The question is at which biaxial strain in the (0001) plane the density of GaIn3Se4 (P3m1) reaches 5.288 g/cm³, to within 0.010 g/cm³. Calculations with VASP 6.6.1 at the PBE+D3(BJ) level are used to answer it. Calculations are, however, available only at -2, -1, 0, +1 and +2 %, so the answer must be drawn from these settings alone.

At 0 %, the calculation yields 5.372 g/cm³. Because stretching a crystal usually lowers its density, a value that is too high indicates which side of the range to explore. The next run, at +2 %, yields 5.230 g/cm³.

Taking the last two results to lie on a straight line gives an estimate of about +1.2 %, and the run is made at the nearest available setting, +1 %. It gives 5.293 g/cm³. This agrees with the target of 5.288 g/cm³ to within the tolerance, and the search ends after three runs.